How the pressure sets the band gap of YH2F (P4/mmm)

Here we want to know what pressure brings the band gap of YH2F (P4/mmm) to 2.137 eV, within a tolerance of 0.020 eV. Each step is a calculation with PBEsol using ABINIT. Keep in mind that runs can only be done at the following settings: 0, 1.5, 3 and 6 GPa.

Our first try is at 0 GPa, and it gives 2.314 eV. Because we started at an extreme setting and the result was too high, there is only one direction left to go. Next comes 1.5 GPa, which gives 2.227 eV. A straight line through the last two runs reaches the target at about 3.1 GPa. The nearest available setting is 3 GPa, which gives 2.140 eV. We are now within the tolerance, which ends the search after three runs.